We want to find the pressure at which Ti3Ta2Nb2N7 (R3m) has a mean nearest-neighbour distance of 2.152 Å, give or take 0.001 Å. To find it, we run PBE calculations in VASP. The available settings are limited to 0, 3, 6 and 12 GPa.

Starting at 0 GPa, the result is 2.159 Å. Our current value is too high, and pressure usually brings the atoms closer together. The search therefore moves to 6 GPa, which gives 2.146 Å. A straight line through the last two runs reaches the target at about 3.2 GPa. The nearest setting available is 3 GPa, which gives 2.152 Å. That is within the tolerance, so the search ends here.